We want to know at which strain along [110] under uniaxial stress the minimum optical phonon frequency of ScAl3N4 (Pm-3m) reaches 214 cm⁻¹, within 2 cm⁻¹. We answer this with PBEsol calculations in VASP 6.6.1. Runs are available at 0, +1, +2 and +3 % and at no other settings.

We begin at 0 % and obtain 255 cm⁻¹.

With the first run at a limit of the range and its value too high, the remaining choices all lie on one side. The run at +1 % yields 245 cm⁻¹.

Since the last step helped but did not go far enough, we move on in the same direction to +2 %. The result is 232 cm⁻¹.

At +3 %, the available setting closest to the linear estimate of +3.4 % from the last two runs, the result is 215 cm⁻¹.

The result is close enough to the target of 214 cm⁻¹, and no further runs are needed.

Below is a summary of all runs described in this section, in the order in which they were carried out.

| strain (%) | min. optical phonon at Γ (cm⁻¹) |
|---|---|
| 0 | 255 |
| 1 | 245 |
| 2 | 232 |
| 3 | 215 |